We search for the pressure that sets the lattice parameter a of HfCo2 (cubic Laves) to 6.7062 Å within 0.0060 Å. Each run uses r2SCAN in VASP 6.6.1. Calculations are available only at 0, 3, 6, 9 and 12 GPa.

We start at 0 GPa. This gives 6.7885 Å. The current result is too high. It is known that pressure usually shortens the lattice parameters. This points to 6 GPa, which yields 6.7295 Å. A linear estimate places the target near 8.4 GPa. The closest available setting is 9 GPa. The run gives 6.7024 Å. With this result inside the tolerance, the search stops.

The full sequence of runs is summarized below.

\begin{tabular}{lr}
\hline
pressure (GPa) & a (Å) \\
\hline
0 & 6.7885 \\
6 & 6.7295 \\
9 & 6.7024 \\
\hline
\end{tabular}